## Picking one of the crystals that contain barium by its density of states near the Fermi level

The question here is which of 8 crystals that contain barium has a density of states near the Fermi level of 0.9 states/eV per atom, within 0.1 states/eV per atom, where the density of states near the Fermi level is calculated with PBE+D3(BJ) in Quantum ESPRESSO 7.5 one candidate at a time. Below, each candidate is shown with its mean atomic mass, known beforehand.

```
candidate         mean atomic mass (u)
Ba3Sb (Fm-3m)                      133
BaAlGe (P-6m2)                      79
Ba3Si (P6_3/mcm)                   110
Ba3Ge (P6_3/mcm)                   121
BaBiO3 (C2/m)                       79
Ba3B (P6_3/mcm)                    106
BaSi (Cmcm)                         83
Ba3C (P6_3/mcm)                    106
```

Since earlier results for crystals that contain barium show that those with a higher mean atomic mass mostly have a higher density of states near the Fermi level, we let the mean atomic mass guide which candidate comes next.

For Ba3Sb, the first candidate, the calculation yields 1.5 states/eV per atom. That is too high, so a crystal with a lower mean atomic mass is next: Ba3Ge, whose mean atomic mass is 121 u. It gives 1.6 states/eV per atom. The value for Ba3Ge moved against the expected direction, so the mean atomic mass is not all that counts here. We proceed with the remaining candidates. Because the result is too high, we choose Ba3C next, whose mean atomic mass of 106 u is lower. Its value is 0.9 states/eV per atom. With this result the search is complete, as this crystal is the one we set out to find.